For Al2CoRu (Heusler), the goal is a Fermi velocity of 4.827 ×10⁵ m/s within 0.020 ×10⁵ m/s, and the pressure that gives it is sought through PBEsol calculations in SIESTA. Runs are possible at 0, 5, 10, 15 and 20 GPa only, so the answer has to be one of these settings.

The search begins at 0 GPa, with a result of 4.464 ×10⁵ m/s. With the first setting already at the limit of the range and its result too low, every remaining candidate lies on one side. Next in line is 10 GPa, with a result of 4.664 ×10⁵ m/s. A straight line through the last two runs reaches the target at about 18.2 GPa. The nearest available setting is 20 GPa, which gives 4.841 ×10⁵ m/s. With this value inside the tolerance, the search stops after three runs.